For Cu3Au (Cu3Au type), the aim was to find the pressure at which the mean nearest-neighbour distance came to 2.5841 Å, to within 0.0040 Å. This was done by calculations with PBEsol, using GPAW. Calculations could be performed at 0, 5, 10, 15 and 20 GPa, and at these settings alone.

The first run, at 0 GPa, gave 2.6375 Å.

The value obtained so far was too high. Since pressure usually brings the atoms closer together, the next run used 10 GPa, which gave 2.5922 Å.

Moving further in the same direction, to 20 GPa, gave 2.5569 Å, since the last step had not gone far enough.

With the target between the values at 10 GPa and 20 GPa, the search continued at 15 GPa, in between, where it gave 2.5736 Å.

Although the target of 2.5841 Å lay between the results of the adjacent settings 10 GPa and 15 GPa, neither result fell within the tolerance. 10 GPa came closest, giving 2.5922 Å. Interpolating linearly between the two results, the target would have been reached at about 12.2 GPa.